Finding the biaxial strain in the (11-20) plane that gives NbN (WC type) a set maximum zone-centre phonon frequency without LO shift

Task: find the biaxial strain in the (11-20) plane at which the maximum zone-centre phonon frequency without LO shift of NbN (WC type) reaches 560 cm⁻¹ within 5 cm⁻¹, using PBEsol calculations in the unnamed plane-wave code. The search is restricted to the settings -2, -1, 0, +1 and +2 %.

At 0 %: 547 cm⁻¹.
The value falls short of the target. A second run at +2 %, to find the direction, gives 507 cm⁻¹.
The last two runs, joined by a straight line, point to about -0.6 %. At -1 %, the closest available, the result is 570 cm⁻¹.
The search ends without a match. The results for -1 % and 0 % enclose 560 cm⁻¹, yet both miss the tolerance, -1 % being closer with 570 cm⁻¹. A straight line gives about -0.6 %.